The lattice parameter b of Ba2PdO3 (Immm) as a function of share of Ba replaced by Ca

The task is to find the share of Ba replaced by Ca that brings the lattice parameter b of Ba2PdO3 (Immm) to 4.134 Å within 0.020 Å. To this end, calculations were performed with MACE-MPA-0 in MACE 0.3.16. The available settings are limited to 0, 25, 50, 75 and 100 %, and calculations at intermediate values are not possible.

The initial run was made at 50 % and produced 4.090 Å. The value falls short of the target, but from one run it cannot be told which way to go. A second calculation at 25 % was carried out for this reason and yielded 4.097 Å.

As the last step did not go far enough, though in the right direction, the next setting was 0 %. It produced 4.176 Å. The search ends without a setting that satisfies the tolerance. The target of 4.134 Å falls between the results for the adjacent settings 0 % and 25 %, and both remain outside the tolerance. Of these, 25 % comes closest, giving 4.097 Å. A straight line between the two results would reach the target at about 13 %.